Which of 11 crystals of space group I4mm has a longitudinal speed of sound of 6.21 km/s within 0.10 km/s? Candidates are calculated one after the other with MACE-MPA-0 in MACE. Values of mean nearest-neighbour distance for each candidate, from earlier calculations, are listed below.

```
candidate   mean nearest-neighbour distance (Å)
CoNiIrSi6                                 2.354
TiTaCu2Ag                                 2.709
BaPdSiGe2                                 2.723
Pt4SiGe3                                  2.485
HfNb2CN2                                  2.193
Zr3HfSi4O4                                2.264
CoNiRuSi6                                 2.348
Ni4SiGe3                                  2.388
ZrHf2CN2                                  2.253
WSiGe                                     2.624
Hf2TiC2N                                  2.207
```

For crystals of space group I4mm, earlier results indicate that a larger mean nearest-neighbour distance mostly goes with a lower longitudinal speed of sound. The next candidate is chosen on this basis.

Starting with TiTaCu2Ag, the result is 4.14 km/s. Since the value is below the target, Ni4SiGe3 is chosen next for its smaller mean nearest-neighbour distance of 2.388 Å. It yields 5.05 km/s. Below target. Next is Hf2TiC2N, with a smaller mean nearest-neighbour distance (2.207 Å). Result: 7.08 km/s. Fitting a straight line to the last two points, the target corresponds to a mean nearest-neighbour distance near 2.285 Å. Zr3HfSi4O4, at 2.264 Å, is the nearest candidate left and yields 6.97 km/s. Since the value is above the target, CoNiIrSi6 is chosen next for its larger mean nearest-neighbour distance of 2.354 Å. It yields 6.17 km/s. This crystal is the one sought, and the search ends.